## GaAgSe2 (I-42d): setting the mean nearest-neighbour distance with the biaxial strain in the (001) plane

Using PET-MAD-S 1.6+D3(BJ) in UPET 0.3.1, we look for the biaxial strain in the (001) plane that brings the mean nearest-neighbour distance of GaAgSe2 (I-42d) to 2.473 Å, with a tolerance of 0.001 Å. The available settings are limited to 0, +1.5, +3 and +4.5 %.

The first run, at 0 %, gives 2.467 Å.

Our current value is too low, and stretching a crystal usually moves its atoms apart. The search therefore moves to +1.5 %, which gives 2.473 Å. The result is close enough to the target, so we are done after two runs.